### Adjusting biaxial strain in the (0001) plane in Hf4TaC2N3 (R-3m) until the density matches the target

I am searching for the biaxial strain in the (0001) plane that brings the density of Hf4TaC2N3 (R-3m) to 14.07 g/cm³, within 0.02 g/cm³. Each run is an LDA calculation in SIESTA. For this, I am restricted to runs at 0, +0.8, +1.6 and +2.4 %.

I started at 0 % and got 14.20 g/cm³. The current value is too high, and stretching a crystal usually lowers its density. That points me to +0.8 %, which came out at 14.07 g/cm³. This is within tolerance, so the search ends after two runs.